# Finding the number of layers that gives SnO (Pmn2_1) the wanted electron affinity

Target for SnO (Pmn2_1): an electron affinity of 2.972 eV, within 0.030 eV. I change the number of layers and calculate each setting with HSE06@PBE in GPAW. Geometries: relaxed earlier with PBE+D3(BJ), then kept fixed for these calculations. My runs have to be done at one of 1, 2, 3 and 4 layers.

Starting at 4 layers, I get 3.204 eV.

My starting point was already at the end of the range, and the result there was too high. That leaves only one direction to go, so the next run was 2 layers, which gave 2.958 eV.

This is within tolerance, so the search ends after two runs.